From a set of 15 crystals that contain germanium, a crystal with an elastic constant C11 of 118.28 GPa, allowing a deviation of 10.00 GPa, is to be found. Each candidate is calculated individually in the chgnet package at the CHGNet 0.3.0 level.

The mean nearest-neighbour distance of each candidate, known from earlier calculations, is listed below.

| candidate | structure | mean nearest-neighbour distance (Å) |
|---|---|---|
| CsGeI3 | cubic perovskite | 3.2578 |
| Ni3GeS4O | P-6m2 | 2.1372 |
| HfGeO4 | I-4m2 | 1.9489 |
| CsGeBr3 | cubic perovskite | 3.0320 |
| Ca2VGeO6 | P4/mmm | 2.0503 |
| ZnCu2GeS4 | I-42m | 2.3009 |
| Ti3GeS4O | P-6m2 | 2.2202 |
| GeSe | rock salt | 2.8331 |
| Ca2TiGeO6 | P4/mmm | 2.0548 |
| GeO2 | P4_2/mnm | 1.8989 |
| Ni3Ge | Cu3Au type | 2.5233 |
| ZrHfGeO6 | P3m1 | 2.1253 |
| GeO2 | rutile | 1.8989 |
| GeC | zinc blende | 1.9940 |
| CsGeCl3 | cubic perovskite | 2.8989 |

In earlier results for crystals that contain germanium, the elastic constant C11 is mostly lower when the mean nearest-neighbour distance is larger. The selection of candidates is based on this.

A first calculation is made for Ca2TiGeO6, yielding 324.09 GPa. A larger mean nearest-neighbour distance is sought in the next candidate because the last result lies above the target. This leads to CsGeBr3, with 3.0320 Å, which gives 27.95 GPa. From the last two results, a linear estimate points to a mean nearest-neighbour distance of roughly 2.7339 Å. Among those left, GeSe is closest with 2.8331 Å. It returns 118.67 GPa. With this result inside the tolerance, the crystal is identified as the one sought, after three runs.